# Which strain along [001] under uniaxial stress brings YRu2P2 (I4/mmm) to the wanted transverse strain?

Our target is a transverse strain of 0.43 % for YRu2P2 (I4/mmm), within 0.04 %. We vary the strain along [001] under uniaxial stress and calculate each setting with r2SCAN+SOC in the unnamed plane-wave code. We restrict the search to -2, -1, +1 and +2 %, since the setup allows runs at these settings only.

The first result is -0.37 %, at +2 %. The current value is too low, and a crystal that is stretched in one direction usually shrinks across it. The next run therefore uses +1 % and returns -0.19 %. A straight line through the last two runs reaches the target at about -2.4 %. The nearest available setting is -2 %, and it gives 0.41 %. This falls within the tolerance, which completes the search in three runs.

For reference, the table below gives each run described so far, in the order of execution.

```
strain (%)  transverse strain (%)
2                           -0.37
1                           -0.19
-2                           0.41
```